Problem: find the biaxial strain in the (0001) plane for which the maximum zone-centre phonon frequency without LO shift of BN (P-6m2) is 1257.48 cm⁻¹, within 8.00 cm⁻¹. Method: calculations with r2SCAN+rVV10, carried out in VASP. The available settings are 0, +1, +2 and +3 %, and no other values can be run.

Starting at 0 %, we obtain 1366.98 cm⁻¹. Next comes +2 %, which gives 1259.20 cm⁻¹. It is chosen because the first run, made at the extreme setting, gave a value that was too high, so only settings on the opposite side are left to try. This is within the tolerance of the target, so the search ends here.